We run VASP with PBEsol at several values of the biaxial strain in the (0001) plane until the volume per atom of LiC6 (P6/mmm) lies within 0.050 Å³ of 8.142 Å³. We restrict the calculations to the settings -3, -1.5, 0, +1.5 and +3 %, since the setup admits no others.

Starting at +3 %, we find 8.905 Å³. The current value is too high. Since stretching a crystal usually gives it more volume, the search moves to 0 %, which gives 8.406 Å³.

A straight line through the last two runs reaches the target at about -1.6 %. The nearest available setting is -1.5 %, and it gives 8.161 Å³. This is close enough to the target of 8.142 Å³, and the protocol ends after three runs.